# Finding the shear strain between [1-100] and [0001] at which NbN (WC type) reaches a chosen mean nearest-neighbour distance

Suppose we need NbN (WC type) with a mean nearest-neighbour distance of 2.2198 Å, within 0.0010 Å. Which shear strain between [1-100] and [0001] achieves this? Calculations with r2SCAN in GPAW 26.7.0 will tell. Calculations are available only at the following settings: 0, +0.75, +1.5 and +2.25 %.

To start, we try 0 %, which gives 2.2276 Å.
Our first choice was an extreme setting, and it produced a value that is too high. Only one side of the range is left to search. Running +1.5 % gives 2.2115 Å.
Drawing a straight line through the last two points gives an estimate of about +0.73 %. We run the nearest setting, +0.75 %, and get 2.2195 Å.
Since this result is within the tolerance of the target, no further run is needed.